This search covers 15 germanium-doped crystals that contain nitrogen and looks for a maximum gap near the Fermi level of 1.54 eV within 0.10 eV, using PBE as implemented in VASP for one candidate after another. From earlier calculations we already know the distance to the site's neighbours of every candidate. Here they are:

\begin{tabular}{lrrr}
\hline
candidate & crystal structure & defect & mean distance to neighbours (Å) \\
\hline
Y2CBrN3 & Cmmm & Ge-doped, cell of 28 atoms & 2.7448 \\
Al2GaInN4 & I-4 & Ge-doped, cell of 32 atoms & 1.9277 \\
Sc3GaN4 & R-3m & Ge-doped, cell of 32 atoms & 2.1236 \\
AlGaInN3 & P3m1 & Ge-doped, cell of 24 atoms & 1.9916 \\
ScN & zinc blende & Ge-doped, cell of 32 atoms & 2.5724 \\
BN & – & Ge-doped, sheet, cell of 32 atoms & 1.8259 \\
Si2N2O & Cmc2\_1 & Ge-doped, cell of 30 atoms & 1.8164 \\
AlGaB4N6 & P3m1 & Ge-doped, cell of 48 atoms & 1.9216 \\
YAl4GaN6 & Cm & Ge-doped, cell of 24 atoms & 2.0850 \\
Y2ScInN4 & I-4m2 & Ge-doped, cell of 32 atoms & 2.3649 \\
V3Sb3N8 & R3 & Ge-doped, cell of 28 atoms & 2.3850 \\
Ga6AsN5 & P31m & Ge-doped, cell of 36 atoms & 1.9577 \\
Mg4Si3SnN8 & C2 & Ge-doped, cell of 32 atoms & 1.9032 \\
AlGa5N6 & R3 & Ge-doped, cell of 24 atoms & 1.9375 \\
ScGaN2 & R-3m & Ge-doped, cell of 28 atoms & 2.1099 \\
\hline
\end{tabular}

A useful guide for germanium-doped crystals that contain nitrogen: in earlier results, a larger distance to the site's neighbours mostly came with a smaller maximum gap near the Fermi level. We choose candidates with this in mind.

We begin with Ge-doped YAl4GaN6 and obtain 1.94 eV. The result is above the target. We move to a larger distance to the site's neighbours and pick Ge-doped Sc3GaN4 (2.1236 Å), which gives 0.44 eV. That is too low, so next we take a crystal with a smaller distance to the site's neighbours: Ge-doped ScGaN2, whose distance to the site's neighbours is 2.1099 Å. It gives 1.47 eV. That is within the tolerance, so this is the crystal we were looking for.